Matching a target effective hole mass within a set of crystals of space group I4/mmm

Search among 10 crystals of space group I4/mmm for an effective hole mass of 2.667 mₑ, within 0.100 mₑ. Method: PBEsol in VASP 6.6.1, one candidate per run. Minimum direct gap from earlier calculations, by candidate:

| candidate | minimum direct gap (eV) |
|---|---|
| MgGe2SeS2 | 0.42 |
| KAgO | 1.68 |
| Ba3In2O5F2 | 2.67 |
| Ca4Bi2O | 1.03 |
| Mg3Br4F2 | 3.31 |
| Ca5S4O | 2.06 |
| Rb2CaH4 | 3.11 |
| Mg6ZnO7 | 3.70 |
| Y2GaN3 | 0.69 |
| Na3Ca2Cl7 | 3.75 |

For crystals of space group I4/mmm, earlier results indicate that minimum direct gaps and effective hole masses mostly rise together. Candidates are chosen accordingly.

1. First candidate: Mg6ZnO7. Its effective hole mass is 0.825 mₑ.
2. That is too low. Next comes a crystal with a larger minimum direct gap: Na3Ca2Cl7, at 3.75 eV. It gives 2.684 mₑ.

With a target of 2.667 mₑ, this crystal meets the criterion, and no further crystals are needed.